# Tuning the lattice parameter b of Pb2SeS (single layer) by share of Se replaced by Te

Which share of Se replaced by Te gives Pb2SeS (single layer) a lattice parameter b of 4.483 Å within 0.010 Å? Calculations with r2SCAN in VASP answer this. Calculations are available only at 0, 25, 50, 75 and 100 %.

We start at 25 % and obtain 4.418 Å. With the value too low and only one point so far, the next calculation is placed at 75 %, which yields 4.565 Å. A straight line through the last two results puts the target near 47 %. We run the nearest available setting, 50 %, and get 4.485 Å. This meets the target within the tolerance, which ends the search.